## Which biaxial strain in the (001) plane gives KI (CsCl type) the wanted mean nearest-neighbour distance

The aim is to find the biaxial strain in the (001) plane at which KI (CsCl type) has a mean nearest-neighbour distance of 3.742 Å, to within 0.003 Å. Calculations use LAK in VASP. We can run the calculation at 0, +1, +2 and +3 %, but not at any other setting.

The first run, at 0 %, gives 3.722 Å. The current result is too low, and stretching a crystal usually moves its atoms apart. The search accordingly continues with +2 % and obtains 3.767 Å. Drawing a straight line through the last two points gives about +0.9 %. The nearest setting we can use, +1 %, yields 3.744 Å. That meets the target of 3.742 Å within the tolerance. The search ends after three runs.

Below, the runs described above are listed in the sequence in which they were made.

```
strain (%),mean nearest-neighbour distance (Å)
0,3.722
2,3.767
1,3.744
```